How I found the share of Ga replaced by Al for a chosen maximum zone-centre vibration frequency in GaSb (zinc blende)

At what share of Ga replaced by Al does GaSb (zinc blende) reach a maximum zone-centre vibration frequency of 221.8 cm⁻¹, within 6.0 cm⁻¹? I worked it out with PET-MAD-S 1.6 calculations in UPET 0.3.1. The only settings I can do runs at are 0, 25, 50, 75 and 100 %.

I started at 50 % and got 322.0 cm⁻¹. That is too high, and one run doesn't tell me which way to go, so I made a second run at 0 %. It gives 221.4 cm⁻¹. Since this is within the tolerance, I ended the search here.